## Finding the biaxial strain in the (11-20) plane that gives CoCu2Pt3 (P3m1) a set mean nearest-neighbour distance

The biaxial strain in the (11-20) plane is sought at which the mean nearest-neighbour distance of CoCu2Pt3 (P3m1) comes to 2.5828 Å (tolerance 0.0070 Å). Method: PET-OMat-S in UPET. Runs are possible only at -4.5, -3, -1.5 and 0 %.

The run at 0 % comes out at 2.6068 Å.

Stretching a crystal usually moves its atoms apart. With the value too high, the search moves to -1.5 %, which gives 2.5693 Å.

No setting meets the tolerance. -1.5 % and 0 % are neighbours whose results bracket 2.5828 Å, and the closer one is -1.5 % (2.5693 Å). Linear interpolation puts the target near -1.0 %.